Finding the strain along [010] under uniaxial stress at which Si2N2O (Cmc2_1) reaches a target band gap

Question: at which strain along [010] under uniaxial stress does the band gap of Si2N2O (Cmc2_1) reach 4.972 eV, within 0.007 eV? Calculations with PBE in ABINIT answer it. The geometries are those relaxed beforehand with PBEsol. Runs are possible only at 0, +1, +2 and +3 %.

We start at +3 % and get 4.958 eV. The first run sits at an end of the available range, and its value is too low. This leaves settings on one side only. The next run uses +1 % and gives 5.025 eV. The target lies between the results at +1 % and +3 %, so the next run uses +2 %, between the two. It gives 4.995 eV. No setting reaches 4.972 eV within the tolerance. +2 % and +3 % are neighbours, and their results bracket the target, but neither lies within the tolerance. The closest is +3 %, with 4.958 eV. A straight line between the two results reaches 4.972 eV at about +2.6 %.

The following table gives every run, in the order it was made.

```
strain (%),band gap (eV)
3,4.958
1,5.025
2,4.995
```